### Finding the biaxial strain in the (0001) plane at which WMoSe2S2 (P-6m2) reaches a target volume per atom

The aim of this numerical experiment is to find the biaxial strain in the (0001) plane at which the volume per atom of WMoSe2S2 (P-6m2) reaches 18.82 Å³, within 0.03 Å³, using r2SCAN+D3(BJ) calculations in the unnamed plane-wave code. Only the settings -1, -0.5, 0, +0.5 and +1 % are admissible in the runs, which means that the search proceeds over these values alone.

The search opens with a run at 0 %, which gives 19.15 Å³.

As the current result is too high and stretching a crystal usually gives it more volume, the search continues on the side this indicates, with -1 %. That run gives 18.84 Å³.

The target of 18.82 Å³ is thus met within the tolerance, which concludes the search.